**Finding the share of Ge replaced by Si that gives PdPtGe2 (Pmc2_1) a desired lattice parameter c**

The aim here is to find the share of Ge replaced by Si at which PdPtGe2 (Pmc2_1) has a lattice parameter c of 5.552 Å to within 0.009 Å. We address this with PBEsol in GPAW. Runs are available at 0, 25, 50, 75 and 100 % and at no other settings.

The first run, at 75 %, gives 5.594 Å. This is too high. We needed a second point to see which direction helps and chose 50 %, which gives 5.623 Å. That step moved away from the target, so we turned around and tried 100 %, which yields 5.550 Å. This meets the target of 5.552 Å within the tolerance, which concludes the search. For exactly 5.552 Å, interpolating between the runs gives a setting of about 98.9 %.